Calculations with r2SCAN+rVV10 in VASP 6.6.1 are used to determine the biaxial strain in the (0001) plane at which the density of MoTe2 (P6_3/mmc) comes to 7.53 g/cm³, within a tolerance of 0.02 g/cm³. The settings available for the runs are limited to -3, -2, -1 and 0 %.

The first run, at -2 %, gives 7.76 g/cm³. The result up to this point is too high. It is known that stretching a crystal usually lowers its density, so the setting has to be shifted accordingly, and with -1 % the calculation gives 7.65 g/cm³. Drawing a straight line through the two latest results, we expect the target near +0.1 %. We therefore run at 0 %, the closest setting available, and obtain 7.54 g/cm³. This lies within the tolerance of the target, so the search ends here.